The minimum direct gap of MgHf2O5 (Cmcm) is to be brought to 6.555 eV, within 0.007 eV, by adjusting the pressure. All runs use HSE06@PBE in GPAW. All calculations start from geometries previously relaxed with PBEsol. Results can be obtained at 0, 2.5, 5 and 7.5 GPa. Intermediate or additional settings are not available.

Starting at 5 GPa, the value obtained is 6.649 eV. This is too high. As a single run does not show which direction to take, a second run is made at 2.5 GPa. It gives 6.605 eV. The straight line through the previous two results meets the target at about -0.3 GPa. Taking the nearest available setting, 0 GPa, the value obtained is 6.554 eV. This meets the target within the tolerance. The search concludes after three runs.